This entry determines, by calculations with PBEsol in VASP 6.6.1, the biaxial strain in the (110) plane that brings the electronic permittivity of BaTiO3 (P4mm) to 6.481 within 0.020. Runs can be performed only at -2.4, -1.6, -0.8 and 0 %.

At 0 %, the starting point, the result is 6.286. The search began at the end of the range. That first value was too low. So the remaining settings all lie on one side. Next comes -0.8 %, which gives 6.385. A straight line through the last two runs reaches the target at about -1.58 %. The nearest available setting, -1.6 %, gives 6.495. The result meets the target within the tolerance, and the search stops here, after three runs.